Searching films with (010) faces for a target ionisation energy

The search asks which of 11 films with (010) faces has an ionisation energy of 7.4 eV, within 0.1 eV. The ionisation energy is calculated with r2SCAN+rVV10 in the unnamed code, one candidate at a time. The table below shows the band gap of every candidate, as known from earlier calculations.

| candidate | crystal structure | film | band gap (eV) |
|---|---|---|---|
| ScAlN2(010) | Pna2_1 | 13.7 Å | 3.0 |
| PdS2(010) | Pbca | 5.6 Å | 0.7 |
| SrW2O6(010) | C2/m | 4.4 Å | 3.0 |
| Pb3SeS2(010) | Immm | 12.0 Å | 1.5 |
| HfO2(010) | Pnma | 9.9 Å | 4.3 |
| ScIn2Cu3O6(010) | C2/m | 14.8 Å | 0.8 |
| LaTaO4(010) | P2/c | 17.0 Å | 4.4 |
| TaGaO4(010) | P2/c | 11.2 Å | 3.7 |
| SiGeN2O(010) | Cm | 7.5 Å | 2.1 |
| CoP2(010) | P2_1/c | 5.5 Å | 0.5 |
| KCSN(010) | Pbcm | 9.9 Å | 4.7 |

Among films with (010) faces, earlier results indicate that a larger band gap mostly goes with a higher ionisation energy, so the search was steered by the band gap of each candidate. The search begins with SrW2O6(010), and the calculation gives 6.6 eV. The value falls short, so HfO2(010) is calculated next, as its band gap of 4.3 eV is larger. This gives 7.4 eV. That result matches the target of 7.4 eV, so this crystal is the one that was sought.